## Volume per atom of ZnCd3Te4 (Amm2) as a function of share of Te replaced by Se

At which share of Te replaced by Se does the volume per atom of ZnCd3Te4 (Amm2) reach 32.5 Å³, within 0.3 Å³? PBEsol calculations in VASP are used to find out. Runs are restricted to 0, 25, 50, 75 and 100 %, with no intermediate settings possible.

The first run, at 25 %, gives 31.1 Å³. The value is below the target. To see the direction of change, the next run is at 50 %, which gives 29.6 Å³. A straight line through the last two results puts the target near 2 %. We run the nearest available setting, 0 %, and get 32.6 Å³. The tolerance is met, and the search concludes.